To find the crystal among 9 crystals with the zinc-blende structure whose elastic constant C12 is 159 GPa, within 2 GPa, the candidates were calculated one by one with tblite at the GFN1-xTB level. The table below gives the mean nearest-neighbour distance for each candidate, taken from earlier calculations.

| candidate | mean nearest-neighbour distance (Å) |
|---|---|
| TiC | 1.98 |
| SiGe | 2.47 |
| BeSe | 2.23 |
| CuCl | 2.38 |
| CuBr | 2.52 |
| GeSn | 2.64 |
| CuI | 2.68 |
| BAs | 2.04 |
| BP | 1.98 |

Among crystals with the zinc-blende structure, previous results suggest that when the mean nearest-neighbour distance is larger, the elastic constant C12 is mostly lower, so this relation was used to select candidates.

1. The first candidate is BeSe, whose elastic constant C12 comes out as 55 GPa.
2. The value is below the target, so the search moves to a candidate with a smaller mean nearest-neighbour distance. This is TiC, whose mean nearest-neighbour distance is 1.98 Å, and it gives 158 GPa.

This is close enough to the target of 159 GPa, so this crystal is the one that was sought, found after two runs.